The task is to find the biaxial strain in the (100) plane at which the strain normal to the plane of W2SeS3 (Cm) reaches 0.60 %, within 0.10 %. We answer it with PBE+D3(BJ) calculations in GPAW 26.7.0. Calculations are available only at -2, -1, +1 and +2 %, so the answer has to be chosen from among these settings.

A first calculation at -2 % yields 1.07 %. The result up to now is too high. It is known that a crystal that is stretched in a plane usually gets thinner across it, so the setting should be changed in that sense, and we therefore try +1 %, obtaining -0.53 %. Drawing a straight line through the last two results, we expect the target near -1.1 %. We therefore run at -1 %, the closest available setting, and obtain 0.54 %. That is close enough to the target, and the search is complete after three runs.